**Tuning the minimum direct gap of Mg3Zn2CdO6 (P3m1) by pressure**

For Mg3Zn2CdO6 (P3m1), the pressure is sought at which the minimum direct gap equals 1.69 eV to within 0.01 eV. The calculations employ PBEsol and were run in the unnamed plane-wave code. Only the settings 0, 2.5, 5 and 7.5 GPa are open to calculation in the present work.

The initial run was made at 2.5 GPa and produced 1.66 eV. This value is too low, and a single run does not show in which direction to proceed. A second run was therefore made at 0 GPa, giving 1.60 eV. The last step went in the wrong direction, so the next run was made on the other side, at 7.5 GPa. It gave 1.76 eV. A linear estimate from the last two results places the target at about 4.2 GPa. The run was made at 5 GPa, the closest setting available, and yielded 1.71 eV. Between the neighbouring settings 2.5 GPa and 5 GPa the result passes the target of 1.69 eV, yet neither setting lies within the tolerance. The nearest result is that of 5 GPa, namely 1.71 eV. Interpolating linearly, the target would be reached at roughly 4.0 GPa.